### Candidates for a given volume per atom from crystals that contain phosphorus

We look for a crystal among 12 crystals that contain phosphorus whose volume per atom is 21.89 Å³, to within 0.30 Å³. Each candidate is calculated in turn, using MACE-MPA-0 in MACE. The following table gives the mean atomic mass of all candidates. These values were available before the search.

<table>
<tr><th>candidate</th><th>structure</th><th>mean atomic mass (u)</th></tr>
<tr><td>InSnPS6</td><td>R3</td><td>51</td></tr>
<tr><td>Mg2PbP2</td><td>P-4m2</td><td>64</td></tr>
<tr><td>BPS3O</td><td>P1</td><td>26</td></tr>
<tr><td>CrP</td><td>rock salt</td><td>41</td></tr>
<tr><td>Al2InP2N</td><td>Pm</td><td>41</td></tr>
<tr><td>GaBP2</td><td>P-4m2</td><td>36</td></tr>
<tr><td>Mg2PBr</td><td>R-3m</td><td>40</td></tr>
<tr><td>MgGeAsP</td><td>P-4</td><td>51</td></tr>
<tr><td>Ga5As4P</td><td>Imm2</td><td>68</td></tr>
<tr><td>NiSi3P4</td><td>I-42m</td><td>33</td></tr>
<tr><td>Al5As2P2N</td><td>R3m</td><td>36</td></tr>
<tr><td>In2SbP</td><td>R3m</td><td>96</td></tr>
</table>

Earlier results for crystals that contain phosphorus show that those with a higher mean atomic mass mostly have a larger volume per atom. This trend guides the choice of candidates. The calculation for BPS3O comes first. It yields 17.55 Å³. The value is below the target. The next candidate needs a higher mean atomic mass. CrP has 41 u and gives 13.43 Å³. For CrP, the result went the wrong way. The mean atomic mass alone does not determine the outcome. We need a higher value, so we move to a higher mean atomic mass. Ga5As4P has 68 u and gives 23.04 Å³. From a linear estimate through the last two points, the target lies at a mean atomic mass of about 65 u. Mg2PbP2, at 64 u, comes closest and returns 22.06 Å³. This crystal fulfils the target of 21.89 Å³. The search is complete.